### The maximum zone-centre phonon frequency without LO shift of crystals of three elements: a search for a target value

Our goal is a maximum zone-centre phonon frequency without LO shift of 216.5 cm⁻¹, within 10.0 cm⁻¹, and the candidates are 9 crystals of three elements. Each is calculated separately with PET-MAD-S 1.6 using UPET.

Each candidate's bulk modulus is available from earlier calculations, and the table that follows sets these values side by side.

```
candidate  structure  bulk modulus (GPa)
AlGa4As5       I-4m2               64.27
TaRuGe         P-6m2              195.76
Al2GaAs3        P3m1               67.13
ZrV3Si4           Pm              164.37
RbAgS         P4/nmm               29.03
SiGeSn2         Pmm2               53.52
CaGe6N8         Imm2               89.02
SiSnPb          P3m1               43.75
Zn3TeSe2        P3m1               55.37
```

Among crystals of three elements, a higher bulk modulus has mostly gone together with a higher maximum zone-centre phonon frequency without LO shift in earlier results, and the search uses this to decide which candidate to try.

1. The first candidate is Al2GaAs3, and its maximum zone-centre phonon frequency without LO shift comes out as 377.7 cm⁻¹.
2. That result is too high, so a crystal with a lower bulk modulus comes next: RbAgS, whose bulk modulus is 29.03 GPa. It gives 210.9 cm⁻¹.

This crystal is therefore the one the search was looking for.